The defect formation energy of oxygen vacancies and the closest match to a target

Which of 8 oxygen vacancies has a defect formation energy of 2.4 eV, within 0.1 eV? The defect formation energy is calculated with vdW-DF-cx in SIESTA 5.4.2, one candidate at a time. The following table lists the maximum shift of a host atom for every candidate, taken from earlier calculations.

| candidate | crystal structure | defect | max. shift of a host atom (Å) |
|---|---|---|---|
| Ba2TiPbO6 | Fm-3m | O vacancy, cell of 29 atoms | 0.5 |
| NiO | P4_2/mmc | O vacancy, cell of 31 atoms | 0.1 |
| Sn3PbO8 | Cmmm | O vacancy (site 2 of 3), cell of 23 atoms | 0.7 |
| KCaCO3F | P-6m2 | O vacancy, cell of 27 atoms | 0.2 |
| BaSrTi2O6 | Pmm2 | O vacancy (site 3 of 4), cell of 29 atoms | 0.2 |
| Li8PbO6 | R-3 | O vacancy, cell of 29 atoms | 0.5 |
| NiSnCl2O2 | Pmm2 | O vacancy (site 2 of 2), cell of 23 atoms | 0.2 |
| MgZn2O3 | I-4m2 | O vacancy (next to 4 Zn), cell of 29 atoms | 0.3 |

The search is guided by a trend seen in earlier results for oxygen vacancies: where the maximum shift of a host atom is larger, the defect formation energy is mostly lower.

The calculation for the O vacancy in KCaCO3F comes first and yields 4.7 eV. The result is too high. A crystal with a larger maximum shift of a host atom follows, the O vacancy in Sn3PbO8 at 0.7 Å, and gives 2.4 eV. Its result meets the target of 2.4 eV within the tolerance, and the search among the crystals ends.